Problem: find the strain along [0001] under uniaxial stress at which the band gap of SnSe2 (CdI2 type) reaches 0.51 eV within 0.01 eV. The band gap is calculated with LDA in PySCF. The atomic positions and cell shapes come from an earlier relaxation with r2SCAN+D3(BJ). Runs can be performed at -1, 0, +1 and +2 %, and at no other setting.

Starting at 0 %, the result is 0.45 eV. Too low. With one point the direction is undetermined, so the next run is at -1 %: 0.40 eV. A straight line through the two most recent runs puts the target at roughly +1.2 %. The next run uses +1 %, the closest possible setting, and yields 0.51 eV. The tolerance is met, and no further runs are needed. The search took three runs.